## Finding the pressure at which TiGeO4 (F-43m) reaches a target band gap

We look for the pressure that brings the band gap of TiGeO4 (F-43m) to 4.505 eV (tolerance 0.020 eV), using WC in ABINIT. Runs are possible only at 0, 1.5, 3, 4.5 and 6 GPa.

Starting at 0 GPa, the calculation returns 4.431 eV.

The opening run takes an extreme setting. Its value comes out too low, so only the settings on one side stay in play. Next is 1.5 GPa, which gives 4.512 eV.

This meets the target of 4.505 eV within the tolerance, and the search stops.

To reach 4.505 eV exactly, interpolation suggests a setting of about 1.37 GPa.